We want the minimum direct gap of AlGa2In3N6 (Cm) to be 0.570 eV, within 0.005 eV. The question is which strain along [001] under uniaxial stress gives this. Calculations with PBE in VASP 6.6.1 answer it. A calculation is possible at -1, -0.5, 0, +0.5 and +1 %, but at no other setting.

The first run is at 0 %. It gives 0.560 eV. This is too low. One run does not show which way to go. So a second run is made at +0.5 %. It gives 0.541 eV. The direction was wrong. A run on the other side, at -0.5 %, gives 0.584 eV. The search ends without a match. The results for -0.5 % and 0 % lie on either side of 0.570 eV. Both miss the tolerance. We report 0 %, which comes closest with 0.560 eV. Drawing a straight line between the two results gives about -0.21 % for the target.